**WMoSi4 (P4/nmm): choosing the biaxial strain in the (001) plane to obtain a given volume per atom**

Calculations with VASP, using TM, are employed to determine the biaxial strain in the (001) plane at which the volume per atom of WMoSi4 (P4/nmm) equals 13.15 Å³ to within 0.04 Å³. Calculations are, however, available only at -1, 0, +1 and +2 %, so the answer must be drawn from these settings alone.

At +1 %, the calculation yields 13.50 Å³.

Because stretching a crystal usually gives it more volume, a value that is too high indicates which side of the range to explore. The next run, at −1 %, yields 13.07 Å³.

As the target is bracketed by −1 % and +1 %, the next point is taken at 0 %, within that interval, giving 13.28 Å³.

The search ends without success. Settings −1 % and 0 % are adjacent and bracket the target of 13.15 Å³, yet both results fall outside the tolerance. Of these, −1 % comes closest, giving 13.07 Å³, and a straight line between the two results would meet the target at roughly −0.6 %.